Objective: a c-axis product of resistivity and mean free path of 9.742 ×10⁻¹⁶ Ω m² ± 0.200 ×10⁻¹⁶ Ω m² among 9 elemental crystals. Method: PBE in VASP, one candidate per run.

The volume per atom of each candidate is known from earlier calculations and is listed below.

```
candidate	structure	volume per atom (Å³)
Li	R-3m	20.3
Ti	hcp	17.3
Al	P6/mmm	17.2
Na	hcp	36.6
Ni	fcc	10.9
Au	I4/mmm	17.9
Sn	hcp	27.7
Ru	hcp	13.8
Mo	bcc	15.8
```

Guiding rule, from earlier results for elemental crystals: the volume per atom and the c-axis product of resistivity and mean free path mostly rise together, so a larger volume per atom points to a larger c-axis product of resistivity and mean free path. Run 1: Ni, 4.139 ×10⁻¹⁶ Ω m². This is too low, so a crystal with a larger volume per atom is next: Sn (hcp), with 27.7 Å³. It gives 6.696 ×10⁻¹⁶ Ω m². Too low. Moving to a larger volume per atom, Na (36.6 Å³) is calculated and yields 14.073 ×10⁻¹⁶ Ω m². Status after three runs: no crystal found. The results and the search rule place the volume per atom of the wanted crystal between 27.7 Å³ and 36.6 Å³, and no remaining candidate has a volume per atom there. Closest so far: Sn (hcp), with 6.696 ×10⁻¹⁶ Ω m².